Question: which pressure gives Co3Ru2Si10 (R-3m) a mean nearest-neighbour distance of 2.319 Å, within 0.002 Å? It is answered by runs with MACE-MPA-0 in MACE 0.3.16. Only the following settings are available: 0, 2.5, 5, 7.5 and 10 GPa.

Starting at 0 GPa, the result is 2.350 Å.

Next step: 5 GPa, chosen because the value is too high and pressure usually brings the atoms closer together. This run gives 2.330 Å.

From the last two runs, a linear estimate gives about 7.8 GPa. Of the settings available, 7.5 GPa is nearest: 2.320 Å.

Since this lies within the tolerance of the target value, no further runs are needed.